Search over biaxial strain in the (0001) plane for a chosen strain normal to the plane of W2Mo2SeS7 (P3m1)

At which biaxial strain in the (0001) plane does the strain normal to the plane of W2Mo2SeS7 (P3m1) come to -0.75 %, within 0.10 %? The search answers this with SevenNet-l3i5+D3(BJ) calculations in SevenNet. Calculations are available only at -2, -1, +1 and +2 %.

Run 1 is at -1 % and gives 0.54 %. A result that is too high calls for a change of setting. The change is chosen because a crystal that is stretched in a plane usually gets thinner across it. +1 % is taken next. It yields -0.54 %. The change was in the right direction but too small. So the search moves on to +2 %. The value there is -1.09 %. The target is -0.75 %. It lies between the results of +1 % and +2 %, which are next to each other. Neither is close enough. The best available setting is +1 %, giving -0.54 %. Interpolating between the two gives about +1.4 %.